# Finding the pressure that gives LaYAl2O6 (P4/mmm) a chosen lattice parameter a

My aim was to find the pressure for which the lattice parameter a of LaYAl2O6 (P4/mmm) comes to 3.700 Å with an accuracy of 0.001 Å. I did this with PBEsol in VASP. I could only run the calculations at 0, 1.5, 3 and 4.5 GPa.

I began with a run at 0 GPa, which gave 3.725 Å. Because pressure usually shortens the lattice parameters, and my value was too high, I tried 1.5 GPa next and obtained 3.717 Å.

Using the last two runs for a linear estimate, I expected the target at roughly 4.7 GPa. At 4.5 GPa, the closest setting I had, the result was 3.700 Å. Because this result is within the tolerance of the target, I did not need any further runs.